This example searches among 9 crystals of the CsCl type that contain ruthenium. The goal is a Fermi velocity of 3.5 ×10⁵ m/s, within 0.1 ×10⁵ m/s. Each run calculates one candidate with PBE in CP2K 2026.2. Each candidate comes with a known mean atomic mass, shown in the table.

| candidate | mean atomic mass (u) |
|---|---|
| CuRu | 82 |
| NiRu | 80 |
| RuMo | 99 |
| InRu | 108 |
| RuRe | 144 |
| AlRu | 64 |
| IrRu | 147 |
| RhRu | 102 |
| GaRu | 85 |

Among crystals of the CsCl type that contain ruthenium, a higher mean atomic mass mostly goes with a lower Fermi velocity. This is known from earlier results, and it guides our choice. The search begins with CuRu, which gives 3.7 ×10⁵ m/s. We are too high. A crystal with a higher mean atomic mass should help. GaRu has 85 u and gives 4.5 ×10⁵ m/s. The value for GaRu went away from the target. The mean atomic mass is clearly not the only factor. The search continues. We are too high. A crystal with a higher mean atomic mass should help. IrRu has 147 u and gives 3.5 ×10⁵ m/s. This matches the target of 3.5 ×10⁵ m/s, so this crystal is the answer.